### Selection of a crystal with a chosen Young's modulus from crystals that contain titanium

The search concerns 13 crystals that contain titanium. The aim is to find one with a Young's modulus of 306.4 GPa ± 10.0 GPa, calculating the candidates one at a time with PET-MAD-S 1.6 in UPET 0.3.1.

The formation energy of each candidate is known from earlier calculations and is listed below.

\begin{tabular}{lrr}
\hline
candidate & structure & formation energy (eV/atom) \\
\hline
Hf5TiC6 & C2/m & -1.096 \\
TiV3Rh12 & Im-3m & -0.489 \\
TiGaAgRu & I-4m2 & -0.243 \\
TiIr4RuW2 & Pmm2 & -0.418 \\
ZrTiSn2 & Pmn2\_1 & -0.354 \\
Ti3Sn & Cu3Au type & -0.321 \\
Hf2Ti2C3N & R3m & -1.331 \\
Ti3TaC4 & Pm-3m & -1.021 \\
HfTi2CN2 & C2/m & -1.709 \\
TiTaNbN3 & Pmm2 & -1.538 \\
Zr2HfTiN4 & Cmme & -1.939 \\
TiAlN2 & P-4m2 & -1.463 \\
YTi2AlN4 & P-42m & -1.508 \\
\hline
\end{tabular}

Previous results for crystals that contain titanium relate the two properties. Those with a higher formation energy mostly have a lower Young's modulus, and this directs the choice.

For the first candidate, TiGaAgRu, the calculated Young's modulus is 126.9 GPa.

To raise the value, a candidate with a lower formation energy is taken: Ti3TaC4, at -1.021 eV/atom. The result is 427.4 GPa.

The result exceeds the target. The next candidate should have a higher formation energy, and TiV3Rh12, at -0.489 eV/atom, is chosen. It yields 341.4 GPa.

By a linear estimate from the last two results, the target corresponds to a formation energy near -0.272 eV/atom. Ti3Sn, with -0.321 eV/atom, is the closest remaining candidate and gives 106.4 GPa.

Joining the last two results by a straight line gives a formation energy of about -0.464 eV/atom for the target. TiIr4RuW2, whose formation energy is -0.418 eV/atom, is the nearest remaining choice and gives 313.0 GPa.

This is the crystal sought. The search ends after five runs.